Which pressure gives MoSn2Se4S2 (P-3m1) a lattice parameter a of 3.6286 Å, allowing 0.0030 Å? The answer comes from calculations with rev-vdW-DF2, run in VASP 6.6.1. Runs can only be done at 0, 1.5, 3 and 4.5 GPa. Nothing in between is available.

The first run, at 0 GPa, gives 3.6509 Å. The value so far is too high. Since pressure usually shortens the lattice parameters, the next run moves to 1.5 GPa, which gives 3.6291 Å. This meets the tolerance, which ends the search after two runs.